**Lattice parameter c of Ga3SbAs2 (Imm2) as a function of share of As replaced by P**

To locate the share of As replaced by P that brings the lattice parameter c of Ga3SbAs2 (Imm2) to 5.676 Å (tolerance 0.007 Å), we carried out a series of PBEsol calculations with VASP. Calculations are available only at the following settings: 0, 25, 50, 75 and 100 %.

At 0 %, the calculation gives 5.808 Å. The first run used the extreme setting and returned a value that was too high. This left settings on a single side of it, of which 25 % was tried next. The result was 5.768 Å. Drawing a straight line through the two most recent runs gives an estimate of about 82 %. The nearest setting available is 75 %, which yields 5.692 Å. The value approached the target but did not reach it. A run further along, at 100 %, gives 5.656 Å. Neither 75 % nor 100 %, although adjacent and bracketing the target of 5.676 Å, yields a result within the tolerance. The closest is obtained with 75 %, at 5.692 Å. A linear estimate between the two results gives about 86 % for the point at which the target would be met.